## Determination of the biaxial strain in the (010) plane that yields a prescribed mean nearest-neighbour distance in CdHgTeSe (Pmm2)

The aim is a mean nearest-neighbour distance of 2.7348 Å for CdHgTeSe (Pmm2), with a tolerance of 0.0010 Å. The required biaxial strain in the (010) plane is located by a series of PET-MAD-S 1.6+D3(BJ) calculations in UPET. The settings considered here are restricted to 0, +1, +2 and +3 %.

An initial run is made at 0 % and results in 2.7082 Å.
It is known that stretching a crystal usually moves its atoms apart. With the current value too low, the calculation was therefore repeated at +2 %, which yielded 2.7253 Å.
A linear estimate from the last two runs places the target near +3.1 %. The closest setting available is +3 %, and it yields 2.7345 Å.
The result is therefore sufficiently close to the target of 2.7348 Å, and no further runs were needed.

All runs described above are listed in the table below in the order in which they were performed.

| strain (%) | mean nearest-neighbour distance (Å) |
|---|---|
| 0 | 2.7082 |
| 2 | 2.7253 |
| 3 | 2.7345 |